The aim is to find, among 14 crystals that contain oxygen, one with a band gap of 0.99 eV (tolerance 0.20 eV). Candidates are calculated one by one using r2SCAN in VASP. The calculations use structures previously relaxed with a different method, PBEsol. Known values of mean atomic mass for all candidates:

```
candidate	mean atomic mass (u)
NbAlSi2O8 (I-4m2)	25.3
Sr2SeSO2 (R3m)	53.0
Cu4Hg2GeSnO8 (Amm2)	60.9
LuPb2AsO6 (P4/mmm)	76.0
ZnNi4O5 (R-3m)	38.0
La2YScO6 (P4/mmm)	50.8
ScBiO3 (R3m)	60.4
TiNbW2O8 (P2/m)	53.0
Mg2SnO4 (spinel)	33.0
La2PdO4 (I4/mmm)	64.0
KLaZr2O6 (P4/mmm)	45.6
Zr2CO (P4/mmm)	52.6
Ti3SnO8 (P-4)	32.5
ScNO4 (I4_1/amd)	20.5
```

For crystals that contain oxygen, earlier results link a higher mean atomic mass to a smaller band gap in most cases, so candidates were chosen with this in mind.

The search begins with TiNbW2O8, whose band gap comes out at 0.00 eV.

With the result too low, the next choice is ZnNi4O5, which has a lower mean atomic mass (38.0 u). The calculation gives 0.97 eV.

This crystal is therefore the one sought, and the search ends here.